**Search among crystals with the wurtzite structure for a target minimum direct gap**

This page records a search among 8 crystals with the wurtzite structure for a minimum direct gap of 1.26 eV, within 0.10 eV. Each candidate is calculated in turn with HSE03 in VASP. The crystal structures had been relaxed with r2SCAN before these calculations.

For each candidate, the mean atomic mass is known beforehand. These values are listed here.

```
candidate  mean atomic mass (u)
SnC                          65
InAs                         95
InP                          73
InN                          64
InSb                        118
BP                           21
ZnSe                         72
GeC                          42
```

For crystals with the wurtzite structure, earlier results indicate that the minimum direct gap is mostly smaller when the mean atomic mass is higher. This trend was applied when selecting candidates.

First, ZnSe is tried, giving 2.27 eV. With the result above the target, InAs is calculated next, as its mean atomic mass of 95 u is higher. This yields 0.27 eV. Fitting a straight line to the last two results gives a mean atomic mass of about 84 u. So InP is next, at 73 u. Its result is 1.27 eV. This crystal matches the target of 1.26 eV within the tolerance and is taken as the result of the search.